# Finding the strain along [100] under uniaxial stress that gives VNi2 (Immm) the wanted uniaxial stress

This page tracks a search: what strain along [100] under uniaxial stress brings the uniaxial stress of VNi2 (Immm) to 2.792 GPa, to within 0.400 GPa? The calculations use r2SCAN in the unnamed code. We can run the calculations only at -2, -1, +1 and +2 %.

We begin with +1 %, which gives 1.778 GPa. With the value too low, we turn to +2 %, because more stretching needs more tensile stress. This run gives 3.041 GPa. The result falls within the tolerance, and we stop after two runs. To hit 2.792 GPa exactly, interpolation between the runs points to about +1.80 %.